For Na3CaYS4 (P-43m), the share of Na replaced by Cu is varied until the band gap comes to 1.604 eV within 0.010 eV. Method: r2SCAN, program: VASP. Calculations can be carried out at 0, 33.3, 66.7 and 100 % and at no other settings.

The search begins at 0 %, which gives 3.415 eV.
The first run was made at an end of the available range and gave a value that was too high, so only settings on one side remain. 33.3 % was run next and gave 1.867 eV.
Right direction, too short a step. A run further on, at 66.7 %, gives 1.610 eV.
This falls within the tolerance, so no further settings were tried.

A record of all runs, in chronological order, is given below.

```
share replaced (%),band gap (eV)
0,3.415
33.3,1.867
66.7,1.610
```